### Screening crystals of space group P4/nmm by minimum optical phonon frequency

Which of 9 crystals of space group P4/nmm gives a minimum optical phonon frequency of 103.61 cm⁻¹? We accept results within 3.00 cm⁻¹. Calculations use EAM in LAMMPS, one candidate at a time.

Known values of mean atomic mass for the candidates:

\begin{tabular}{lr}
\hline
candidate & mean atomic mass (u) \\
\hline
TiCu & 56 \\
NiPd & 83 \\
Cu2Ag3 & 90 \\
CoAg & 83 \\
TiCuW & 98 \\
TiAg & 78 \\
CoNiPt & 104 \\
TiTaCu & 97 \\
CoCu & 61 \\
\hline
\end{tabular}

We pick candidates using earlier results for crystals of space group P4/nmm. In that group, a higher mean atomic mass mostly means a lower minimum optical phonon frequency. The first candidate is TiCuW. Its minimum optical phonon frequency comes out as 99.79 cm⁻¹. The result is below the target. The next candidate should have a lower mean atomic mass. We take TiTaCu, whose mean atomic mass is 97 u, and get 87.90 cm⁻¹. The result for TiTaCu does not follow the trend. The mean atomic mass is not the only thing that counts. Since the value is too low, we look for a lower mean atomic mass. NiPd has 83 u. It gives 105.21 cm⁻¹. This crystal meets the target of 103.61 cm⁻¹ within the tolerance. We stop here, after three runs.